In this exercise we ask at which biaxial strain in the (010) plane the volume per atom of ZrHfN2 (C2/m) reaches 11.811 Å³, within 0.020 Å³. We answer the question with PBEsol calculations in VASP. Keep in mind that runs are available only at 0, +0.8, +1.6 and +2.4 %, so the answer has to be one of these values.

Our first run is at 0 %, and it comes out at 11.565 Å³. Since the value is too low and stretching a crystal usually gives it more volume, there is no need to test settings on the other side. The next run, at +1.6 %, produces 11.813 Å³. This is close enough to 11.811 Å³, so the answer is +1.6 %, where we obtain 11.813 Å³. The search took two runs. An interpolation between the runs places the exact value of 11.811 Å³ at about +1.587 %.